# Selecting from crystals that contain palladium by net spin moment per atom

Using PBEsol in GPAW 26.7.0, we calculate the net spin moment per atom of 10 crystals that contain palladium one at a time until we find one that reaches 1.42 μB within 0.06 μB. The crystal structures used here had been relaxed beforehand with PBE.

The table below gives the density of states near the Fermi level of every candidate, taken from earlier calculations.

\begin{tabular}{lrr}
\hline
candidate & structure & DOS within 0.2 eV of the Fermi level (states/eV per atom) \\
\hline
Ni3Pd & Fm-3m & 1.651 \\
Co5Pd & P-6m2 & 0.942 \\
MnFePd2 & P4/mmm & 1.067 \\
CoPd2Pt & Cm & 1.138 \\
Co3Pd & Cu3Au type & 1.154 \\
MnCoNi3Pd3 & P-4m2 & 1.111 \\
Fe4Pd & R-3m & 0.924 \\
TiFe2Pd & P4mm & 0.822 \\
MnFe4Pd3Pt2 & Pm & 0.726 \\
MnPd & NiAs type & 0.687 \\
\hline
\end{tabular}

Our choice is guided by earlier results for crystals that contain palladium, in which a higher density of states near the Fermi level mostly went along with a smaller net spin moment per atom.

The search opens with Fe4Pd, whose calculated net spin moment per atom is 2.24 μB.

This is too high, so a crystal with a higher density of states near the Fermi level is chosen next: Co3Pd, with a density of states near the Fermi level of 1.154 states/eV per atom. It gives 1.40 μB.

Since this is within the tolerance of the target, this crystal is the one we were looking for.